Finding a wanted density of states near the Fermi level among crystals that contain zirconium

The task is to find, among 13 crystals that contain zirconium, a crystal with a density of states near the Fermi level of 0.26 states/eV per atom, within 0.02 states/eV per atom. Each candidate is calculated in turn with r2SCAN+SOC in the unnamed code. The crystal structures were relaxed beforehand with PBEsol.

Below, each candidate is listed with its mean atomic mass, which we already know.

| candidate | structure | mean atomic mass (u) |
|---|---|---|
| ZrNbTe2Se2 | P2/m | 100 |
| ZrTaTe2Se2 | P2/m | 114 |
| ZrHf | WC type | 135 |
| ZrHf3 | Pmm2 | 157 |
| Zr2HfN3 | P-3m1 | 67 |
| ZrTiSi2 | Pmn2_1 | 49 |
| ZrHf2TiSi4 | Pm | 76 |
| ZrWTe2Se2 | P2/m | 115 |
| Zr2NbC2N | P-3m1 | 52 |
| Zr2CN | P4/mmm | 52 |
| ZrPtGe2 | Pmn2_1 | 108 |
| ZrHf3C4 | P4/mmm | 84 |
| ZrHf2MoPb2 | Immm | 160 |

Earlier results for crystals that contain zirconium show that those with a higher mean atomic mass mostly have a higher density of states near the Fermi level. We use this to guide the choice.

We start with ZrTaTe2Se2, whose density of states near the Fermi level comes out as 0.48 states/eV per atom. Since the result is above the target, we pick a crystal with a lower mean atomic mass, namely Zr2HfN3 (67 u). It gives 0.30 states/eV per atom. We need to come down, so we try a lower mean atomic mass: Zr2NbC2N at 52 u, which gives 0.25 states/eV per atom. Zr2NbC2N gives 0.25 states/eV per atom, which meets the target of 0.26 states/eV per atom. We needed three runs to get there.